Matching a target Debye temperature within crystals of space group P312

Among 13 crystals of space group P312, one with a Debye temperature of 448 K is sought. The tolerance is 10 K. Calculations use PBEsol in VASP and cover one candidate per run.

Known mean atomic masses of the candidates:

```json
[
  {"candidate": "CdMoSiO6", "mean atomic mass (u)": 36.94},
  {"candidate": "SrBiSbO6", "mean atomic mass (u)": 57.15},
  {"candidate": "LiZnAlF6", "mean atomic mass (u)": 23.70},
  {"candidate": "SrPtTeO6", "mean atomic mass (u)": 56.25},
  {"candidate": "BaNaVF6", "mean atomic mass (u)": 36.14},
  {"candidate": "CaBiAsO6", "mean atomic mass (u)": 46.66},
  {"candidate": "LiMgAlF6", "mean atomic mass (u)": 19.14},
  {"candidate": "GaBiTeO6", "mean atomic mass (u)": 55.81},
  {"candidate": "SrMnTeO6", "mean atomic mass (u)": 40.68},
  {"candidate": "CdSnPbCl6", "mean atomic mass (u)": 72.34},
  {"candidate": "GaWBiO6", "mean atomic mass (u)": 62.06},
  {"candidate": "GaBiSO6", "mean atomic mass (u)": 45.20},
  {"candidate": "SrMnWO6", "mean atomic mass (u)": 46.93}
]
```

The choice of candidates relies on earlier results for crystals of space group P312. There, the Debye temperature mostly falls as the mean atomic mass rises. Those with a higher mean atomic mass mostly have a lower Debye temperature.

1. The first candidate is GaBiTeO6. Its Debye temperature comes out as 425 K.
2. Too low. The next pick is SrMnWO6, whose mean atomic mass is lower, at 46.93 u. It gives 394 K.
3. The step to SrMnWO6 went the wrong way. The mean atomic mass is therefore not the only factor. Since the value is too low, SrMnTeO6 follows. Its mean atomic mass of 40.68 u is lower. The calculation gives 443 K.

The tolerance is met. This crystal is the result of the search.